For Al2Ga2InSb5 (Cm), the share of Sb replaced by As is varied until the lattice parameter c is 10.244 Å within 0.040 Å. All runs use PBE in GPAW. Runs are possible only at the following settings: 0, 20, 60, 80 and 100 %.

The first run, at 100 %, gives 10.105 Å.

Because the first run, at the end of the range, already came out too low, the search moves to the remaining side and continues with 80 %: 10.263 Å.

The result is within the tolerance, and the search stops.